Finding the pressure that gives LiGe2BiO6 (P4/mmm) the wanted density

At which pressure does the density of LiGe2BiO6 (P4/mmm) reach 7.07 g/cm³, within 0.02 g/cm³? I ran PBE calculations in the unnamed plane-wave code to find out. The settings we could run are 0, 3, 6, 9 and 12 GPa. Nothing in between was computed.

The first calculation, at 0 GPa, gives 6.95 g/cm³.

The value so far is too low. Since pressure raises the density, the next run goes to 6 GPa, which gives 7.17 g/cm³.

Drawing a straight line through the last two results puts the target near 3.3 GPa. I ran the nearest setting, 3 GPa, and got 7.06 g/cm³.

That meets the target of 7.07 g/cm³ within the tolerance. The search is finished.